Among 16 crystals that contain selenium, one with a band gap of 0.5 eV, within 0.1 eV, is sought. The band gap is calculated for one candidate at a time at the r2SCAN level with the unnamed plane-wave code.

For each candidate, the formation energy obtained in earlier calculations is summarised in the table below.

```json
[
  {"candidate": "Cd2PbSe3", "structure": "P3m1", "formation energy (eV/atom)": -0.6361},
  {"candidate": "CdPtTeSe", "structure": "P4/mmm", "formation energy (eV/atom)": -0.2757},
  {"candidate": "LiIn5Se8", "structure": "F-43m", "formation energy (eV/atom)": -0.7848},
  {"candidate": "Zn4CdTe4Se", "structure": "R-3m", "formation energy (eV/atom)": -0.2943},
  {"candidate": "MgCd5Se3S3", "structure": "P3m1", "formation energy (eV/atom)": -0.9111},
  {"candidate": "PtSnSe4", "structure": "Imma", "formation energy (eV/atom)": -0.4509},
  {"candidate": "Cd6Te3Se2S", "structure": "P3m1", "formation energy (eV/atom)": -0.6442},
  {"candidate": "InCuSe2", "structure": "P-4m2", "formation energy (eV/atom)": -0.5553},
  {"candidate": "ZnIn3Se3S", "structure": "Pm-3m", "formation energy (eV/atom)": -0.5295},
  {"candidate": "Hg5Te2Se2S", "structure": "R3m", "formation energy (eV/atom)": -0.2003},
  {"candidate": "RuSe2", "structure": "rutile", "formation energy (eV/atom)": -0.2125},
  {"candidate": "Zn2TeSe", "structure": "Cm", "formation energy (eV/atom)": -0.6874},
  {"candidate": "Al4GeSb2Se", "structure": "I-42m", "formation energy (eV/atom)": -0.3262},
  {"candidate": "Ba2CdSe2F2", "structure": "P-4m2", "formation energy (eV/atom)": -2.7044},
  {"candidate": "MgPbSeS", "structure": "P4/mmm", "formation energy (eV/atom)": -0.9386},
  {"candidate": "Mg2Hg2SeS3", "structure": "R3m", "formation energy (eV/atom)": -0.9009}
]
```

In previous results for crystals that contain selenium, the formation energy and the band gap tend to move in opposite directions, so a higher formation energy is taken to indicate a smaller band gap when candidates are selected.

A value of 1.0 eV is obtained for Mg2Hg2SeS3, the first candidate. The value exceeds the target, so a candidate with a higher formation energy is chosen. For ZnIn3Se3S (-0.5295 eV/atom), 0.0 eV is obtained. Linear estimation based on the last two results indicates a formation energy of roughly -0.7152 eV/atom. The candidate nearest to this, Zn2TeSe at -0.6874 eV/atom, results in 1.6 eV. A straight line through the last two results places the target at a formation energy of about -0.5788 eV/atom. Of the remaining candidates, InCuSe2 (-0.5553 eV/atom) lies closest and gives 0.0 eV. The value falls short of the target, so a candidate with a lower formation energy is chosen. For Cd6Te3Se2S (-0.6442 eV/atom), 0.6 eV is obtained. This crystal is therefore the one sought, and the search was ended after five runs.